At which biaxial strain in its plane does the minimum optical phonon frequency of NiO (single layer) come to 281 cm⁻¹, within 2 cm⁻¹? This is answered by PET-OMat-S calculations carried out in UPET. The settings available for runs are limited to -2, -1, 0, +1 and +2 %.

The first run, at 0 %, gives 264 cm⁻¹. The value is too low. To find which way to go, a run at +2 % is made, giving 282 cm⁻¹. This result lies within the tolerance of the target value, so no further runs were made.